Density among crystals that contain tantalum

For 11 crystals that contain tantalum, the density is calculated successively with LDA in Quantum ESPRESSO 7.5 until one is found with a value of 9.261 g/cm³, within 0.500 g/cm³. The candidates and their known values of the mean atomic mass are presented in the following table.

<table>
<tr><th>candidate</th><th>mean atomic mass (u)</th></tr>
<tr><td>TaBrN (P-3m1)</td><td>91.6</td></tr>
<tr><td>Ta2O5 (Pmm2)</td><td>63.1</td></tr>
<tr><td>TaWSeS3 (P3m1)</td><td>90.0</td></tr>
<tr><td>TaPbO3 (cubic perovskite)</td><td>87.2</td></tr>
<tr><td>Li7TaO6 (R3)</td><td>23.3</td></tr>
<tr><td>ZrTa3Si4 (Pmm2)</td><td>93.3</td></tr>
<tr><td>TaW2 (I4/mmm)</td><td>182.9</td></tr>
<tr><td>TaSF2 (P4/mmm)</td><td>62.8</td></tr>
<tr><td>TaWN (P3m1)</td><td>126.3</td></tr>
<tr><td>Ba2TaFeO6 (P4/mmm)</td><td>60.7</td></tr>
<tr><td>TaSnPb2O6 (P4/mmm)</td><td>81.0</td></tr>
</table>

Among crystals that contain tantalum, previous calculations indicate that a higher mean atomic mass generally accompanies a higher density. The search is directed accordingly.

1. The first calculation concerns Li7TaO6 and yields a density of 4.404 g/cm³.
2. Because this value is below the target, the next calculation concerns Ta2O5, whose mean atomic mass is higher, at 63.1 u. It returns 8.798 g/cm³.

The value lies within the tolerance of the target, and the crystal sought has been identified after two runs.